# Matching a desired defect formation energy within point defects in crystals that contain titanium

Calculations with PBE in CP2K were performed for one candidate at a time, in order to identify among 12 point defects in crystals that contain titanium one whose defect formation energy is 4.833 eV, within 0.200 eV.

Values of the outward shift of the neighbours, obtained in earlier calculations, are available for all candidates and are listed below.

| candidate | crystal structure | defect | mean outward shift of neighbours (Å) |
|---|---|---|---|
| HfTiPb2O6 | Pmm2 | O vacancy (next to 1 Hf and 1 Ti), cell of 39 atoms | 0.14 |
| ZrTi2GeO8 | Pm | Ge-on-Ti antisite (site 2 of 2), cell of 24 atoms | -0.04 |
| Zr2HfTiO8 | I-4 | O vacancy (3-fold site), cell of 23 atoms | -0.03 |
| TiO2 | Pbcn | Ti vacancy, cell of 23 atoms | 0.17 |
| Ti2Si3C5 | R3m | Ti vacancy (site 1 of 2), cell of 39 atoms | 0.10 |
| TiOs | CsCl type | Ti vacancy, cell of 31 atoms | 0.01 |
| SrCaTi2O6 | I-42m | Sr-on-Ca antisite, cell of 40 atoms | 0.07 |
| Ti3NbSi4 | Pmmm | Ti vacancy (site 3 of 3), −1.2% biaxial strain in the (001) plane, cell of 31 atoms | -0.08 |
| TiNiSi4 | R-3m | Ni vacancy, cell of 23 atoms | -0.06 |
| LiTi2BiO6 | Pmm2 | O vacancy (next to 2 Li and 2 Ti), cell of 29 atoms | 0.12 |
| TiCo2 | cubic Laves | Ti vacancy, cell of 23 atoms | -0.04 |
| ZrTi2Pb3O9 | Pmm2 | Pb vacancy (site 1 of 2), cell of 29 atoms | 0.12 |

In the search, use was made of the tendency, seen in earlier results for point defects in crystals that contain titanium, of a larger outward shift of the neighbours to go mostly with a higher defect formation energy. For the Ti vacancy in TiOs, the first candidate, the calculation gave 3.612 eV. As the value fell short of the target, the Sr-on-Ca antisite in SrCaTi2O6, whose outward shift of the neighbours is larger at 0.07 Å, was calculated next and gave -0.048 eV. The calculation for the Sr-on-Ca antisite in SrCaTi2O6 contradicted the rule of thumb by moving away from the target. Other factors besides the outward shift of the neighbours are therefore involved, and the search was continued. As the value fell short of the target, the Ti vacancy in TiO2, whose outward shift of the neighbours is larger at 0.17 Å, was calculated next and gave 5.580 eV. By a linear estimate from the two latest results, the target corresponds to an outward shift of the neighbours of about 0.16 Å. The closest remaining candidate, the O vacancy in HfTiPb2O6 at 0.14 Å, yielded 4.849 eV. This crystal is thus the one that was looked for, and no further candidates were calculated.